## The share of Zn replaced by Ga required for a target density of states near the Fermi level of ZnN (zinc blende)

The density of states near the Fermi level of ZnN (zinc blende) should reach 0.45 states/eV per atom, within 0.01 states/eV per atom. The share of Zn replaced by Ga needed for this is found from r2SCAN calculations in the unnamed plane-wave code. Calculations are available only at the following settings: 0, 25, 50 and 75 %.

At 50 %, the first run yields 0.47 states/eV per atom.

The result lies above the target, and one run cannot show which way to move. The run at 0 % gives 0.70 states/eV per atom.

Since the last step went in the wrong direction, the search turns to 75 %, which gives 0.44 states/eV per atom.

This is within the tolerance, which ends the search after three runs.

Interpolation between the runs places exactly 0.45 states/eV per atom at about 66.7 %.